To answer at which pressure the volume per atom of Os (hcp) reaches 13.86 Å³ within 0.01 Å³, runs with PBEsol in SIESTA are carried out. Only the settings 0, 1.5, 3 and 6 GPa were available for the runs.

With 3 GPa as the first setting, the result is 13.82 Å³. It is known that pressure lowers the volume per atom. With the present value too low, the next run therefore uses 0 GPa, which yields 13.91 Å³. Drawing a straight line through the last two results puts the target at about 1.7 GPa, so the next run is at 1.5 GPa, the nearest setting available. It gives 13.87 Å³. Since this result is close enough to the target of 13.86 Å³, the search ends.